Search over biaxial strain in the (0001) plane for a target mean nearest-neighbour distance of Si2GeSn (P3m1)

Calculations with PBE in CP2K were used to find at which biaxial strain in the (0001) plane the mean nearest-neighbour distance of Si2GeSn (P3m1) came to 2.501 Å, within 0.002 Å. Runs were possible only at -2, -1, 0, +1 and +2 %.

The search began at +2 %, which gave 2.512 Å.

At this point the result was too high. It is known that stretching a crystal usually moves its atoms apart, so the search moved to 0 %. This gave 2.490 Å.

From the last two runs, a linear estimate placed the target near +1.0 %. The closest setting that could be used was +1 %, where the value was 2.501 Å.

The result matched the target of 2.501 Å within the tolerance, and no further runs were made.